### Which of the crystals that contain tin has the shear modulus we need

I went looking among 13 crystals that contain tin for one with a shear modulus of 66 GPa (tolerance 2 GPa), running SevenNet 0.13.0 with SevenNet-0 on one candidate after another.

For each candidate, the mean nearest-neighbour distance is known from calculations done before:

<table>
<tr><th>candidate</th><th>structure</th><th>mean nearest-neighbour distance (Å)</th></tr>
<tr><td>Cu5PdSn2</td><td>Pm</td><td>2.66</td></tr>
<tr><td>MgZnSn2As4</td><td>Ama2</td><td>2.54</td></tr>
<tr><td>W2GeSnO10</td><td>Pm</td><td>1.87</td></tr>
<tr><td>ZrHfSnS6</td><td>P3m1</td><td>2.67</td></tr>
<tr><td>Sn2Te2SeS</td><td>C2/m</td><td>2.75</td></tr>
<tr><td>Si6GeSnC6</td><td>R3m</td><td>1.95</td></tr>
<tr><td>Ca6SnO8</td><td>Fm-3m</td><td>2.28</td></tr>
<tr><td>ZrSi2SnO8</td><td>Immm</td><td>1.85</td></tr>
<tr><td>ZnSnSbAs</td><td>I2_12_12_1</td><td>2.59</td></tr>
<tr><td>Nb4NiSn</td><td>P4/mcc</td><td>2.61</td></tr>
<tr><td>SnPb2O6</td><td>C2/m</td><td>2.12</td></tr>
<tr><td>CoNiSn2</td><td>Pmma</td><td>2.59</td></tr>
<tr><td>V6GeSn</td><td>Pm-3</td><td>2.40</td></tr>
</table>

The choice was guided by earlier results on crystals that contain tin: those with a larger mean nearest-neighbour distance mostly have a lower shear modulus.

I started with ZrHfSnS6, whose shear modulus came out at 22 GPa. As the last result was too low, the search moved to a smaller mean nearest-neighbour distance and took SnPb2O6 (2.12 Å), giving 36 GPa. Too low. Next I took ZrSi2SnO8, whose mean nearest-neighbour distance is smaller (1.85 Å), and got 117 GPa. Following a straight line through the last two results, the target lies at a mean nearest-neighbour distance of about 2.02 Å. The nearest crystal left is Si6GeSnC6 (1.95 Å), and its result was 66 GPa. So this is the crystal I was looking for, and I stopped after four runs.